This section looks at the minimum direct gap of Al6GaN7 (R3m). We look for the biaxial strain in the (0001) plane where it equals 3.06 eV, within 0.03 eV. All runs use PBEsol in VASP. The runs are limited to -3, -1.5, 0, +1.5 and +3 %.

We start at +1.5 %. The result is 3.12 eV. The result is too high. One run is not enough to show the direction. So we also run at +3 %, which gives 2.98 eV. +1.5 % and +3 % are neighbouring settings. Their results enclose the target of 3.06 eV. Still, both miss the tolerance. The nearer result is for +1.5 %, at 3.12 eV. A straight line between them meets the target at about +2.1 %.